## Finding the right pressure for a chosen lattice parameter a in Ge5Te4S (I4/mmm)

We look for the pressure that gives Ge5Te4S (I4/mmm) a lattice parameter a of 4.140 Å, within 0.005 Å. Each run is a PBE calculation in VASP 6.6.1. Runs were possible at a fixed set of settings only. These were 0, 1, 2 and 4 GPa.

The first run is at 4 GPa. It gives 4.095 Å. It is known that pressure usually shortens the lattice parameters. With the value too low, the search turns to 1 GPa. The result there is 4.165 Å. Draw a straight line through the last two points. It reaches the target near 2.1 GPa. At 2 GPa, the nearest option, the result is 4.141 Å. That is within the tolerance, and the search ends.